# Searching crystals of space group R3m for a given band gap

Among 9 crystals of space group R3m, we seek a band gap of 0.44 eV, allowing a deviation of 0.10 eV. Calculations with PBEsol+U in VASP 6.6.1 proceed one candidate at a time. Before these calculations, we relax the crystal structures with r2SCAN. Each candidate comes with a known mean atomic mass, listed here.

| candidate | mean atomic mass (u) |
|---|---|
| Zn2SeS | 60.45 |
| Cd2SeS | 83.96 |
| ZnS | 48.72 |
| NbVCO | 42.96 |
| CdO | 64.20 |
| Mg2SeS | 39.91 |
| HgO | 108.29 |
| ZnO | 40.69 |
| VGa3O7 | 33.83 |

The choice of the next candidate follows a trend seen in earlier results for crystals of space group R3m: a higher mean atomic mass mostly comes with a smaller band gap. For VGa3O7, our first candidate, the calculation yields 3.61 eV. The value lies above the target. We therefore choose Cd2SeS, with a higher mean atomic mass of 83.96 u, and obtain 0.59 eV. Since the result exceeds the target, the next candidate has a higher mean atomic mass. We take HgO (108.29 u) and find 0.00 eV. This search does not reach its target of 0.44 eV. After three runs, the results and the guiding rule confine the mean atomic mass of the wanted crystal to values between 83.96 u and 108.29 u, a range that no untried candidate occupies. The value nearest to it is 0.59 eV, obtained for Cd2SeS.